Screening crystals that contain aluminium by effective hole mass

Among 11 crystals that contain aluminium, we look for one with an effective hole mass of 1.46 mₑ, to within 0.05 mₑ. Candidates are calculated one after another with r2SCAN+D4 in the unnamed plane-wave code.

Previous calculations supply the minimum direct gap for all candidates. They are collected in the following table.

| candidate | structure | minimum direct gap (eV) |
|---|---|---|
| GaAlSb2 | Pmn2_1 | 1.2 |
| AlGa2AsP2 | P3m1 | 1.8 |
| AlCl3 | C2/m | 5.9 |
| Al5Ga3As4P4 | Cm | 0.7 |
| AlGa3O6 | R3 | 4.5 |
| Al5Ga3Sb4As4 | Cm | 0.4 |
| Al2GaSbAs2 | P3m1 | 0.4 |
| AlIn2AsP2 | P3m1 | 1.2 |
| AlGa4InAs6 | R3 | 0.9 |
| AlN | wurtzite | 4.9 |
| Al4SbAs2P | R3m | 1.3 |

Among crystals that contain aluminium, a larger minimum direct gap mostly goes with a larger effective hole mass, as earlier results show. The search uses this to pick candidates.

For the first candidate, AlCl3, the result is 1.57 mₑ. Too high, so we move to a smaller minimum direct gap. For AlGa3O6, with 4.5 eV, the result is 1.49 mₑ. That meets the tolerance. The search ends here after two runs.